Among 8 crystals of space group Fm-3m, we look for one whose band gap comes to 3.10 eV, allowing 0.10 eV. The band gap is obtained with B3LYP in VASP, candidate by candidate. Geometries were taken from an earlier relaxation with PBE.

As a guide, the known mean atomic mass of each candidate is collected in the table that follows.

| candidate | mean atomic mass (u) |
|---|---|
| Cs3PBr6 | 90.91 |
| K2TaNbO6 | 44.80 |
| ZrNiF6 | 32.99 |
| SrCaSn2O6 | 46.11 |
| HfNiF6 | 43.90 |
| Ba3WS6 | 78.82 |
| Sr2TiSnO6 | 43.78 |
| TiNiF6 | 27.57 |

Earlier results for crystals of space group Fm-3m show that those with a higher mean atomic mass mostly have a smaller band gap. This trend guides the choice of candidates.

1. For K2TaNbO6, the first candidate, the calculation gives 3.42 eV.
2. Being too high, the value points to a higher mean atomic mass. Accordingly, SrCaSn2O6 (46.11 u) is calculated next, giving 3.05 eV.

With this result inside the tolerance, the search among the crystals stops here.